Finding a crystal with a chosen elastic constant C11 among crystals of space group R3c

The search covers 10 crystals of space group R3c. Its aim is an elastic constant C11 of 357.33 GPa, within 10.00 GPa. Each step is one calculation with PET-OMat-S in UPET.

The volume per atom of every candidate is known from earlier calculations. It is listed below.

| candidate | volume per atom (Å³) |
|---|---|
| Au3PS3 | 22.301 |
| ZrMnO3 | 12.545 |
| LiTaO3 | 10.826 |
| NaNbO3 | 12.597 |
| Ag3BiS3 | 23.655 |
| LiNbO3 | 11.056 |
| CrInO3 | 11.548 |
| Cu3PS3 | 17.706 |
| AlGaS3 | 18.113 |
| ScAlO3 | 10.036 |

Earlier results for crystals of space group R3c show a trend. Those with a larger volume per atom mostly have a lower elastic constant C11. This guides the choice of candidate.

Candidate one is AlGaS3. The calculated value is 154.07 GPa. This is below the target. The next candidate should have a smaller volume per atom. The choice is LiTaO3 (10.826 Å³), which gives 221.57 GPa. A result that is too low calls for a smaller volume per atom. The candidate ScAlO3 has 10.036 Å³. It yields 359.37 GPa. The result for ScAlO3 is 359.37 GPa. This satisfies the target. In total, three runs were needed.